## Finding the pressure that gives NbSiC2 (P6_3mc) the wanted lattice parameter c

This page tracks a search: what pressure brings the lattice parameter c of NbSiC2 (P6_3mc) to 10.63 Å, to within 0.02 Å? The calculations use PBEsol in the unnamed code. We pick the answer from 0, 5, 10 and 20 GPa, because those are the only settings we can run.

Our first run uses 10 GPa and returns 10.78 Å. So far the result is too high. We know that pressure usually shortens the lattice parameters, so the next run uses 20 GPa and gives 10.63 Å. With this result inside the tolerance, the search is complete.